Finding a target density within crystals of space group P6_3/mmc

Using PBE in the unnamed code, we calculate the density of 12 crystals of space group P6_3/mmc one by one until a value of 2.28 g/cm³, within 0.40 g/cm³, is found.

Each candidate's mean atomic mass is available beforehand and is shown below.

```
candidate  mean atomic mass (u)
K3Rh                         55
RhH2                         35
Ti3W                         82
Hf                          178
Sc3AuB                       69
Ir4Ru                       174
KBaCl3                       57
InP                          73
Ba2Re                       154
Sn3Cl                        98
NiGe3                        69
BaS                          85
```

Earlier results for crystals of space group P6_3/mmc show a tendency for the density to be higher when the mean atomic mass is higher. This is used to guide the selection.

The first candidate is Sn3Cl, with a density of 6.00 g/cm³.

Because this is too high, the search moves to KBaCl3, a crystal with a lower mean atomic mass of 57 u. Its result is 2.29 g/cm³.

The search thus ends with this crystal, which meets the target within the tolerance.